Searching crystals that contain molybdenum for a given formation energy

The task is to find, among 9 crystals that contain molybdenum, a crystal with a formation energy of -0.340 eV/atom within 0.020 eV/atom. We use PBE+D3(BJ) in VASP and treat the candidates one by one.

The table below lists the volume per atom for every candidate, taken from earlier calculations.

```
candidate	structure	volume per atom (Å³)
Nb2Mo2Te3Se5	Pm	22.077
Mo2TeSe2S	P3m1	20.102
Hf2MoSnS8	P3m1	20.529
TaWMoS6	Cm	17.585
WMo3SeS7	P3m1	17.589
W3MoTe4Se4	Pmm2	22.220
NbMo3Se8	Pmm2	19.961
Ti2Mo2SeS7	P3m1	18.091
Mo4Se3S5	Cm	18.151
```

The choice of candidates draws on earlier results for crystals that contain molybdenum: within this group, a higher formation energy mostly accompanies a larger volume per atom.

1. We take Ti2Mo2SeS7 first and obtain a formation energy of -1.080 eV/atom.
2. Since the result falls short of the target, the next candidate has a larger volume per atom. We take W3MoTe4Se4 (22.220 Å³) and find -0.336 eV/atom.

Here the result agrees with the target of -0.340 eV/atom, which identifies this crystal as the one sought.